This record follows a search for the share of Sn replaced by V that brings the mean nearest-neighbour distance of SnSe2 (CdI2 type) to 2.667 Å, within 0.020 Å. All runs used r2SCAN+D3(BJ) in VASP. Calculations are available only at the following settings: 0, 25, 50, 75 and 100 %.

A first calculation at 0 % yields 2.712 Å. The first run was made at an extreme setting, and the result was above the target. Only one side of the range is left to try. With 50 % the value is 2.562 Å. A straight line through the two latest points meets the target at roughly 15 %, so the next run is at the nearest available setting, 25 %. It yields 2.617 Å. The target of 2.667 Å lies between the results for 0 % and 25 %, two neighbouring settings, and neither comes close enough. The best available is 0 % at 2.712 Å. Interpolating linearly between them puts the target at roughly 12 %.